Sought is a crystal among 11 films that contain nitrogen whose ionisation energy is 6.5 eV (within 0.2 eV). Candidates are calculated one after the other with revPBE, using GPAW. The calculations were done on structures that had previously been relaxed with PBEsol. The band gap of each candidate, known from earlier calculations, is listed in the table below.

\begin{tabular}{lrrr}
\hline
candidate & crystal structure & film & band gap (eV) \\
\hline
Sc2GaN3(010) & Immm & 6.7 Å & 1.0 \\
Sc3Al2N5(001) & – & 11 Å, Al at the surface & 0.3 \\
Ge3N4(0001) & P6\_3/m & 7.7 Å & 0.9 \\
SiGeN2O(001) & P2\_1 & 19.3 Å & 2.9 \\
Sc3In2N5(001) & – & 11 Å, In at the surface & 0.2 \\
Sc2Al3N5(001) & – & 10 Å, Sc at the surface & 0.5 \\
ScInN2(110) & P4/mmm & 9.1 Å & 0.1 \\
AlN(11-20) & wurtzite & 7.8 Å & 2.8 \\
BN(11-20) & wurtzite & 5.1 Å & 4.0 \\
Si2GeN4(010) & P2\_1/m & 7.4 Å & 1.1 \\
Al3In2N5(001) & – & 10 Å, In at the surface & 0.3 \\
\hline
\end{tabular}

Previous calculations on films that contain nitrogen mostly show a higher ionisation energy for those with a larger band gap. The search was guided accordingly.

For SiGeN2O(001), the first candidate, an ionisation energy of 6.2 eV is calculated.

Since the value is too low, a larger band gap is looked for. BN(11-20) (4.0 eV) is chosen and gives 6.4 eV.

With this, the sought crystal is found, and no further candidates were calculated.